Our question concerns Be (hcp): which share of Be replaced by Mg yields a density of 1.828 g/cm³ within 0.007 g/cm³? We proceed by running PBE calculations in Quantum ESPRESSO. Calculations are available only at 0, 12.5, 50, 75 and 100 %, so the answer has to be one of these settings.

At 50 %, the starting point, the result is 1.865 g/cm³.

The result lies above the target, and the direction is not yet known, so we add a run at 100 %. It gives 1.760 g/cm³.

From a straight line through the two latest points, the target should lie at roughly 68 %. A run at 75 %, the nearest setting to this, yields 1.831 g/cm³.

This lies within the tolerance, so 1.828 g/cm³ counts as reached after three runs in total.

Here, in the order they were made, are all the runs discussed above.

```
share replaced (%)  density (g/cm³)
50                            1.865
100                           1.760
75                            1.831
```